Search over pressure for a target mean nearest-neighbour distance in TiTaC2 (P4/mmm)

Which pressure gives TiTaC2 (P4/mmm) a mean nearest-neighbour distance of 2.160 Å, within 0.002 Å? Runs with PBEsol in GPAW 26.7.0 are used to find it. Runs are available only at 0, 5, 10 and 15 GPa.

The first setting is 15 GPa. It gives 2.150 Å. The last result was too low. The next setting was chosen on the side indicated by a known effect. That effect is that pressure usually brings the atoms closer together. With 5 GPa, the value is 2.170 Å. A linear estimate from the last two runs puts the target near 10.0 GPa. The closest setting is 10 GPa, which gives 2.160 Å. No further runs are needed. The tolerance is met.